The task: find the shear strain between [110] and [001] at which the mean nearest-neighbour distance of Mn2AlCo (F-43m) comes to 2.4934 Å, within 0.0030 Å. The runs use r2SCAN in the unnamed plane-wave code. Each run must use one of the listed settings. These are 0, +1.5, +3 and +4.5 %.

We start at 0 %. The result is 2.5575 Å. At the end of the range, the first run gave a value that is too high. That leaves settings on one side only. Next is +3 %, which gives 2.5131 Å. A straight line through the last two runs reaches the target near +4.3 %. The closest available setting is +4.5 %. It gives 2.4916 Å. This is within the tolerance. The search ends.